We search 11 sheets that contain bromine for one with an ionisation energy of 5.15 eV, within 0.07 eV, and calculate each candidate in turn with PBE in VASP. We relax the crystal structures with PBEsol before these calculations. Earlier calculations give the band gap for every candidate, as the following table shows.

```
candidate   band gap (eV)
NbSeSBr2              1.5
Na2ReI4Br2            1.0
SbBrO                 1.7
SnBr2                 2.2
CrBrO                 0.6
AlBr3                 4.1
Na2ReI3Br3            1.0
MnBr2                 1.4
IrBr3                 1.8
Na2ReIBr5             1.1
CdGeBr6               1.6
```

Earlier results for sheets that contain bromine suggest a rule of thumb. If the band gap is larger, the ionisation energy is mostly higher as well, and this steers the search.

First comes IrBr3, with a result of 5.65 eV.

This is too high, so we move to a crystal with a smaller band gap: Na2ReI4Br2, with 1.0 eV. It gives 6.03 eV.

For Na2ReI4Br2, the value goes the wrong way, which shows that the band gap is not all that counts. Since the value is too high, we try CrBrO, which has a smaller band gap (0.6 eV). It gives 5.21 eV.

So this crystal is the one we look for, found after three runs.